### Searching crystals that contain iridium for a chosen mean nearest-neighbour distance

In this example we search among 14 crystals that contain iridium. The goal is a mean nearest-neighbour distance of 2.36 Å, within 0.03 Å. We run LDA calculations in VASP, one candidate after another. The mean atomic mass does not need to be calculated. The table below gives it for every candidate.

| candidate | structure | mean atomic mass (u) |
|---|---|---|
| LiIr6P4 | P-6m2 | 117 |
| TaCo2Ir | P4/mmm | 123 |
| IrSi | CsCl type | 110 |
| TiAgIrMo | Pmm2 | 111 |
| Ir5Ru | C2/m | 177 |
| VIr3O8 | C2/m | 63 |
| Co2IrSi6 | P-3m1 | 53 |
| Al2RhIr | P3m1 | 87 |
| NiPd2IrSi4 | Pm | 72 |
| TiFeIrRe | P4mm | 121 |
| CoPtIr | P3m1 | 149 |
| Ni3IrSi3Ge | Pm | 66 |
| TiIr3O8 | C2/m | 63 |
| NiIr2 | Immm | 148 |

Earlier work on crystals that contain iridium gives us a hint. If the mean atomic mass is higher, the mean nearest-neighbour distance is mostly larger as well. We follow this hint when choosing. First we calculate TaCo2Ir. The result is 2.59 Å. This result is too high. So we pick a crystal with a lower mean atomic mass. We choose Al2RhIr, whose mean atomic mass is 87 u. It gives 2.48 Å. The target is lower than this. We move to a crystal with a lower mean atomic mass. That is Ni3IrSi3Ge, at 66 u. The result is 2.30 Å. By a straight line through the last two points, the target lies near 73 u in mean atomic mass. NiPd2IrSi4 (72 u) is nearest and gives 2.36 Å. Here we have found the crystal we were looking for. No more candidates need checking.